For Zr2Ti3N5 (C2/m), the aim is a density of 6.64 g/cm³, within 0.01 g/cm³, by adjusting the biaxial strain in the (001) plane. Each run is calculated with LDA in CP2K. Runs could be performed at -1.5, -0.75, 0, +0.75 and +1.5 % and at no other settings.

At −0.75 %, the first run yields 6.57 g/cm³. The value so far is too low. Since stretching a crystal usually lowers its density, the next setting is −1.5 %, which gives 6.64 g/cm³. This is close enough to the target, and two runs suffice.